Which of these 16 crystals of space group P31m has a bulk modulus of 324.1 GPa, within 7.0 GPa? I calculated the bulk modulus one candidate at a time with PET-OMAD-S in UPET. For each candidate, the mean nearest-neighbour distance from earlier calculations is as follows.

| candidate | mean nearest-neighbour distance (Å) |
|---|---|
| Sc3GaIn2N6 | 2.044 |
| Y2Ga3InN6 | 2.011 |
| YSc3Al3In2N9 | 2.148 |
| Ti3Ta3Si2B | 2.499 |
| CdHg5Te6 | 2.818 |
| Ta5NbC3 | 2.177 |
| Mg6Te2SeS3 | 2.515 |
| GaIn5P6 | 2.466 |
| GaIn5N6 | 2.069 |
| NbV5C3 | 2.006 |
| AlGa3In2Sb6 | 2.676 |
| AlB5N6 | 1.588 |
| Al6As2PN3 | 2.044 |
| ZnHg5Te6 | 2.743 |
| GaIn5As6 | 2.560 |
| Al3GaIn5Sb3As6 | 2.573 |

Guide for the choice: in earlier results for crystals of space group P31m, those with a larger mean nearest-neighbour distance mostly have a lower bulk modulus.

First candidate: Al3GaIn5Sb3As6. Its bulk modulus comes out at 53.0 GPa. The result is below the target, so the next candidate should have a smaller mean nearest-neighbour distance. AlB5N6 has 1.588 Å and comes out at 328.9 GPa. This result fits, so this crystal is the answer and the search ends.